To find the biaxial strain in the (11-20) plane at which the mean nearest-neighbour distance of Ti (hcp) comes to 2.890 Å, give or take 0.002 Å, I did a series of PET-OMat-S runs in UPET. The only settings available for runs are -0.5, 0, +0.5 and +1 %.

I started at -0.5 %, which gives 2.864 Å.

The result so far is too low. Since stretching a crystal usually moves its atoms apart, I moved to +0.5 %, which gives 2.889 Å. This lies within the tolerance, which ends the search after two runs.